## Setting the strain normal to the plane of BaCaTi2O6 (P4/mmm) by varying the biaxial strain in the (110) plane

The target is a strain normal to the plane of -1.4 % for BaCaTi2O6 (P4/mmm), with a tolerance of 0.2 %. The setting to be varied is the biaxial strain in the (110) plane. All runs use LDA in Quantum ESPRESSO. Only the settings -2.4, -1.2, +1.2 and +2.4 % can be computed. Values between them are not available.

We begin at -2.4 %. The result is 1.6 %. So far the result is too high. It is known that a crystal that is stretched in a plane usually gets thinner across it. The search therefore moves to -1.2 %. The value there is 0.8 %. The last two runs define a straight line. It meets the target at roughly +2.1 %. The closest setting available is +2.4 %, with a result of -1.5 %. This is within the tolerance. No further run is needed.